Among 10 crystals of space group I-42m, we look for one whose band gap lies within 0.030 eV of 0.797 eV. The calculations use VASP 6.6.1 at the PBEsol level, one candidate at a time. Each candidate's formation energy has already been calculated. The values are summarised in the table below.

```
candidate  formation energy (eV/atom)
Cu3BiS4                        -0.245
CsLuSn2O6                      -1.998
NbCu3Se4                       -0.311
Si2GeSn5                        0.093
Al4Sb2AsP                      -0.258
Cu2HgSnO4                      -0.685
Pt4TeS3                        -0.303
Cu2HgSiS4                      -0.440
Ga4Sn3Pb                        0.073
ZnIn2Se4                       -0.558
```

The choice of candidate is guided by earlier results for crystals of space group I-42m: in these, the formation energy and band gap mostly move in opposite directions, so a higher formation energy points to a smaller band gap. We begin with Al4Sb2AsP, which gives 0.584 eV. The result lies below the target. We therefore move to a lower formation energy and try Cu2HgSnO4 (-0.685 eV/atom), which gives 0.000 eV. The result for Cu2HgSnO4 moved away from the target, contrary to the rule of thumb, so the formation energy does not determine the outcome on its own. The search continues. Since the value is too low, CsLuSn2O6 is tried next because of its lower formation energy of -1.998 eV/atom. Its result is 0.826 eV. The value is close enough to 0.797 eV, so this is the crystal required.